**The lattice parameter a of Al6AsP5 (P3m1) as a function of pressure**

Calculations with GFN1-xTB, done in tblite 0.8.0, are used to find the pressure at which the lattice parameter a of Al6AsP5 (P3m1) comes to 3.913 Å, within a tolerance of 0.003 Å. For reference, the available settings are 0, 1, 2 and 3 GPa, and no others.

The first run, at 0 GPa, gives 3.930 Å.

The value so far is too high. Since pressure usually shortens the lattice parameters, the next run moves to 2 GPa, which gives 3.895 Å.

From the last two runs, a linear estimate gives roughly 1.0 GPa. The next run is at 1 GPa, the nearest available setting, with a result of 3.912 Å.

The value is now close enough to 3.913 Å, and the search ends after three runs.